We search 15 films that contain antimony for an ionisation energy of 5.281 eV, within 0.040 eV, calculating one candidate at a time with r2SCAN in GPAW. The geometry comes from another method: we relax each crystal structure with PBEsol before computing anything else.

Here is the band gap for each candidate, taken from earlier calculations.

| candidate | crystal structure | film | band gap (eV) |
|---|---|---|---|
| In2SbP(11-20) | R3m | 8.8 Å | 1.24 |
| Ga5SbAs4(010) | Imm2 | 10.2 Å | 0.61 |
| Al2Ga4Sb3As3(11-20) | – | 8 Å, Sb at the surface | 0.74 |
| Ga2BiSb(110) | – | 9 Å, Sb at the surface | 0.47 |
| CoSbS(100) | Pmn2_1 | 3.6 Å | 0.33 |
| AlGaSbP(11-20) | P3m1 | 8.2 Å | 1.47 |
| In2SbAs(110) | – | 9 Å, Sb at the surface | 0.90 |
| Ga3SbAs2(11-20) | P3m1 | 8.2 Å | 1.09 |
| Na3Li2Zn5Sb5(100) | – | 11 Å, Li at the surface | 0.36 |
| Al7Sb2As5(110) | – | 14 Å, Sb at the surface | 0.52 |
| AlGa2SbAs2(11-20) | P3m1 | 4.1 Å | 1.82 |
| CaAgSb(010) | Pnma | 9.1 Å | 0.63 |
| GaInSbP(11-20) | P3m1 | 6.3 Å | 0.89 |
| Ga5Sb2P3(110) | – | 10 Å, Sb at the surface | 0.15 |
| GaSb(11-20) | wurtzite | 8.6 Å | 1.17 |

Here the band gap helps us. For films that contain antimony, earlier results show that a larger band gap mostly means a higher ionisation energy, so we pick candidates accordingly. We try Al2Ga4Sb3As3(11-20) first and find 4.744 eV. That is too low, so we pick a crystal with a larger band gap: In2SbP(11-20), at 1.24 eV, which gives 5.065 eV. Fitting a straight line to the last two results, we land at a band gap of roughly 1.58 eV. Among those left, AlGaSbP(11-20) is closest with 1.47 eV, and it gives 5.283 eV. So this is the crystal we are looking for, and we stop after three runs.